### Finding the pressure that gives K5AgTe3 (P-62m) the right band gap

To settle which pressure yields a band gap of 1.088 eV for K5AgTe3 (P-62m), within 0.008 eV, a series of WC calculations was run in PySCF. All values refer to crystal structures that were relaxed beforehand with PBEsol. Because runs can only be performed at 0, 0.5, 1 and 2 GPa, the question comes down to choosing among these settings.

To begin with, a run at 0 GPa gives 1.160 eV. The search began at the edge of the range, where the result turned out too high. That narrowed the options to settings on one side only, and the following run, with 0.5 GPa, gives 1.126 eV. A linear estimate from the last two runs points to roughly 1.06 GPa, so the next run uses the nearest available setting, 1 GPa, and yields 1.085 eV. The result sits close enough to the target to count as a hit, and the search finishes after three runs.